This page records a search for the pressure that brings the mean nearest-neighbour distance of Au2Bi (P6_3/mmc) to 2.8771 Å (tolerance 0.0005 Å), using PBEsol in GPAW. Runs are possible at 0, 0.5, 1 and 1.5 GPa and at no other settings.

First run: 0 GPa, result 2.8787 Å. The result so far is too high. Since pressure usually brings the atoms closer together, I moved to 1 GPa, which gives 2.8727 Å. Drawing a straight line through the last two results puts the target near 0.27 GPa. So next is 0.5 GPa, giving 2.8760 Å. The two neighbouring settings 0 GPa and 0.5 GPa enclose the target of 2.8771 Å, but both results miss it by more than the tolerance. The best I have is 0.5 GPa, which gives 2.8760 Å. By linear interpolation, the target would sit at about 0.30 GPa.